This search goes through 11 crystals of three elements, one at a time, until one shows an effective hole mass of 2.7 mₑ within 0.1 mₑ. Method: rev-vdW-DF2 in VASP 6.6.1. Relaxation was done separately, with PBE, ahead of these calculations.

From earlier calculations, band gap for each candidate is as follows.

| candidate | structure | band gap (eV) |
|---|---|---|
| YAlN2 | C2/m | 1.9 |
| SiCO4 | Cc | 5.6 |
| Al5As4P | R3m | 1.4 |
| Zr3HfS8 | I-42m | 1.0 |
| CsAu3S2 | P-3m1 | 2.3 |
| MgGeO3 | C2/c | 2.4 |
| Zr3GeO8 | P2/m | 2.2 |
| CsLi3S2 | P-3m1 | 2.5 |
| ZnSiN2 | R-3m | 2.1 |
| Al5GaN6 | Cm | 3.6 |
| Cs4TlF5 | C2/m | 4.4 |

Guide for the choice: in earlier results for crystals of three elements, band gap and effective hole mass mostly rise together, a larger band gap with a larger effective hole mass.

Zr3HfS8 is calculated first and gives 0.5 mₑ. That is below the target, so the next candidate should have a larger band gap: MgGeO3, whose band gap is 2.4 eV. It gives 2.1 mₑ. Following a straight line through the last two results, a band gap of about 2.9 eV should fit. CsLi3S2, with 2.5 eV, is the nearest remaining and gives 2.7 mₑ. Done. CsLi3S2 gives 2.7 mₑ, within range of 2.7 mₑ, after three runs.